This section asks which pressure gives Zn3TeC (Pmmm) a density of 7.081 g/cm³, within 0.050 g/cm³, and answers it with PET-OMAD-S calculations in UPET. Calculations can be done at 0, 4, 8 and 16 GPa and at no other setting.

Starting at 16 GPa, the result is 7.537 g/cm³. It is known that pressure raises the density. With the current value too high, the search continues at 4 GPa, which yields 6.826 g/cm³. A straight line through the last two runs reaches the target at about 8.3 GPa. The nearest setting available is 8 GPa, which gives 7.088 g/cm³. The result lies close enough to 7.081 g/cm³, so the search stops after three runs.

The following table gives each of these runs in order of execution.

| pressure (GPa) | density (g/cm³) |
|---|---|
| 16 | 7.537 |
| 4 | 6.826 |
| 8 | 7.088 |